# Biaxial strain in the (001) plane and the volume per atom of Ge7C (C2/m)

LDA calculations in SIESTA locate the biaxial strain in the (001) plane that gives Ge7C (C2/m) a volume per atom of 19.816 Å³, within 0.030 Å³. We can run calculations only at 0, +0.75, +1.5 and +2.25 %.

Starting at 0 %, the result is 19.613 Å³.

The current result is too low, and stretching a crystal usually gives it more volume. The search therefore tries +0.75 % next and obtains 19.835 Å³. That meets the target of 19.816 Å³ within the tolerance, and the search stops.